At which strain along [0001] under uniaxial stress does the band gap of AlSb (wurtzite) come to 1.24 eV, within 0.01 eV? The search answers this with r2SCAN+D3(BJ) calculations in GPAW. Calculations are available only at -2.25, -1.5, -0.75 and 0 %.

The starting point is 0 %. There the value is 1.43 eV. The first run used an extreme setting. Its value was too high. Only settings on one side remain. The next run uses -0.75 %. It gives 1.40 eV.

Further in the same direction lies -1.5 %. The run there gives 1.34 eV. By a straight line through the last two results, the target lies at about -2.75 %. Of the available settings, -2.25 % is nearest. It yields 1.24 eV. The target of 1.24 eV is reached within the tolerance. The search ends after four runs.